Calculations with PBEsol in VASP are used to find out at which strain along [111] under uniaxial stress the transverse strain of Al3Rh (Cu3Au type) equals 0.319 %, within 0.060 %. Only the following settings are available for runs: -2, -1, +1 and +2 %.

At +1 %, the starting point, the result is -0.324 %.

Because a crystal that is stretched in one direction usually shrinks across it, a result that is too low points toward -2 %. Running at -2 %, we obtain 0.643 %.

The linear estimate from the last two runs is about -1.0 %. The nearest setting we can use is -1 %, and it yields 0.322 %.

That is within the tolerance, and the search is complete.